Which biaxial strain in the (001) plane brings the Fermi velocity of Au (fcc) to 13.120 ×10⁵ m/s? We accept results within 0.009 ×10⁵ m/s. Each run is done with ABINIT at the PBEsol level. Structure relaxation was done separately, with PBE. The list of possible settings is fixed: 0, +1.5, +3 and +4.5 %. Runs at other settings are not possible.

Run 1 is at +3 % and gives 13.214 ×10⁵ m/s. The value is above the target. To find the direction, a second run is made at +4.5 %. The result is 13.294 ×10⁵ m/s. A straight line through the last two points hits the target near +1.2 %. Running at +1.5 %, the closest setting, gives 13.153 ×10⁵ m/s. The last change helped but did not reach the target. We go further, to 0 %, and get 13.119 ×10⁵ m/s. This matches 13.120 ×10⁵ m/s within the tolerance. No further runs are needed. For exactly 13.120 ×10⁵ m/s, interpolation gives a setting of about +0.04 %.